### Screening crystals of space group P4/mmm for a target maximum zone-centre phonon frequency without LO shift

This memo tracks a search over 15 crystals of space group P4/mmm. Target maximum zone-centre phonon frequency without LO shift: 487.40 cm⁻¹, within 20.00 cm⁻¹. Runs use PBEsol in VASP, one crystal at a time. Earlier calculations give the volume per atom of each candidate:

| candidate | volume per atom (Å³) |
|---|---|
| NbAl3Ni2 | 13.2 |
| ZrHfSiC | 15.7 |
| RbMg4As2P | 24.9 |
| Ca2ZrPbO6 | 14.2 |
| MoSiN2 | 9.7 |
| Ta3Ru2W | 15.9 |
| SrCaTi2O6 | 11.6 |
| ZrGeN2 | 11.8 |
| Ti2CN | 9.6 |
| CuIr2W | 13.9 |
| TaVC2 | 10.0 |
| Ti2AlRu | 14.8 |
| NaLiBr2 | 23.2 |
| RbHf2GaO6 | 14.3 |
| Sc2GaCo | 16.5 |

In earlier results for crystals of space group P4/mmm, volume per atom and maximum zone-centre phonon frequency without LO shift mostly move in opposite directions. A larger volume per atom points to a lower maximum zone-centre phonon frequency without LO shift. The next candidate is picked on that basis. We start with Ca2ZrPbO6. Result: 785.28 cm⁻¹. The result is above target. We move to a larger volume per atom and pick NaLiBr2 (23.2 Å³). Result: 190.12 cm⁻¹. Too low. We choose Sc2GaCo, with a smaller volume per atom of 16.5 Å³. It gives 278.50 cm⁻¹. The value falls short. A crystal with a smaller volume per atom should help. RbHf2GaO6, at 14.3 Å³, gives 757.91 cm⁻¹. The last two results, on a straight line, point to a volume per atom of about 15.5 Å³. ZrHfSiC (15.7 Å³) is nearest and gives 476.67 cm⁻¹. That matches the target of 487.40 cm⁻¹. This is the crystal sought.